**Finding a target formation energy in crystals that contain tantalum**

Which of 12 crystals that contain tantalum has a formation energy of −0.1945 eV/atom, within 0.0400 eV/atom? We calculate the formation energy one candidate at a time with PBEsol in the unnamed plane-wave code.

Earlier calculations provide the following values of mean nearest-neighbour distance for the candidates.

```
candidate     structure  mean nearest-neighbour distance (Å)
Ta2NbP3           P-3m1                                 2.50
TiTa3              Cmmm                                 2.82
Ta2CuIr          I4/mmm                                 2.77
Ba2LaTaO6           R-3                                 2.17
TaNbAl10Pt4        Cmmm                                 2.61
TaW7              P-4m2                                 2.60
TaAl5Rh4         P4/mmm                                 2.59
Hf6TaWC8         I4/mmm                                 2.23
Ta3Ni        Cu3Au type                                 2.83
TaNb2C3           P-3m1                                 2.22
TaNbTeSe7            P1                                 2.61
TaCo4Ni3Si4          Pm                                 2.32
```

In crystals that contain tantalum, a higher formation energy mostly goes with a larger mean nearest-neighbour distance, according to earlier results. This guides the search.

The first candidate is Ta2NbP3. Its formation energy comes out as −0.5678 eV/atom. This is too low, so we pick a crystal with a larger mean nearest-neighbour distance: TaNbAl10Pt4, at 2.61 Å. It gives −0.6095 eV/atom. TaNbAl10Pt4 does not follow the rule of thumb and lands further off. The mean nearest-neighbour distance is not the whole story. We go on. Since the result is too low, the next candidate has a larger mean nearest-neighbour distance: Ta2CuIr, at 2.77 Å, giving −0.2090 eV/atom. This crystal is the one we were looking for.